Calculations with PBEsol in SIESTA 5.4.2 are carried out on 13 films with (100) faces, one at a time, to find one with a work function of 3.97 eV, within 0.07 eV.

The following table gives the mean nearest-neighbour distance of each candidate, taken from previous calculations.

```
candidate        crystal structure                    film  mean nearest-neighbour distance (Å)
Hf3Ti2Ta4(100)                   –  7 Å, Ta at the surface                                2.816
RuAsN(100)                  Pmn2_1                   8.5 Å                                1.958
Li4NiPdAs4(100)               C2/m                   6.3 Å                                2.529
AuSn2Pb2(100)                 Aea2                  10.4 Å                                2.846
CoNiSi4(100)                  C2/m                   6.2 Å                                2.279
Cu3Sn(100)                    Pmmn                   6.4 Å                                2.596
PdPtSi(100)                  I-4m2                  10.1 Å                                2.419
NiCu2Ag(100)                 I-4m2                   7.4 Å                                2.507
TiCu(100)                   P4/nmm                   9.4 Å                                2.534
CaIn(100)                   I4/mmm                   7.3 Å                                3.153
SrRu2As2(100)               I4/mmm                   6.3 Å                                2.571
CrP(100)                         –   8 Å, P at the surface                                2.287
AlCuAg(100)                   I4mm                   7.8 Å                                2.571
```

Earlier results for films with (100) faces show that those with a larger mean nearest-neighbour distance mostly have a smaller work function. This relation is used to guide the choice of candidates.

For CoNiSi4(100), the first crystal considered, the calculation gives 4.95 eV. Since the result exceeds the target, the next candidate should have a larger mean nearest-neighbour distance. Hf3Ti2Ta4(100), at 2.816 Å, is selected and yields 4.13 eV. A linear estimate from the two most recent results puts the target near a mean nearest-neighbour distance of 2.921 Å. The nearest remaining candidate is AuSn2Pb2(100) (2.846 Å), which yields 3.95 eV. With this result the search is complete after three runs. The crystal matches 3.97 eV within the tolerance.